# Finding a crystal with a required band gap among crystals that contain aluminium

Here we search 11 crystals that contain aluminium for one with a band gap of 0.56 eV, accepting a deviation of 0.10 eV. The calculations, made one candidate at a time, use rSCAN in VASP 6.6.1. All structures had been relaxed beforehand, using PBEsol. To guide the search we use the mean atomic mass, which is known for each candidate and shown in the following table.

```
candidate	mean atomic mass (u)
GaAlSb2 (P3m1)	85.06
HfAlTlBi2 (P-4m2)	165.56
AlB2Sb2P (I-4m2)	53.85
Hf4AlGa3 (Pmmm)	118.76
Al3Ga3InN7 (Cm)	35.93
Al3Cu (P4/mmm)	36.12
AlC2N (P222_1)	16.25
Al2CdS4 (I-4)	42.09
Al5In3O12 (P1)	33.57
AlGa3In2AsP5 (Cm)	57.97
AlFeBi2S6 (R3)	69.31
```

Earlier results for crystals that contain aluminium show that those with a higher mean atomic mass mostly have a smaller band gap. We use this trend to guide our choice.

A first calculation is made for Al5In3O12. The result is 3.59 eV.

We are above the target, so we look for a higher mean atomic mass. The choice falls on Hf4AlGa3, with 118.76 u, which gives 0.00 eV.

The result falls short of the target. Following the rule of thumb, we move to a lower mean atomic mass and calculate GaAlSb2, whose mean atomic mass is 85.06 u. The result is 0.52 eV.

Its value matches the target of 0.56 eV within the tolerance, so this crystal is the one we sought.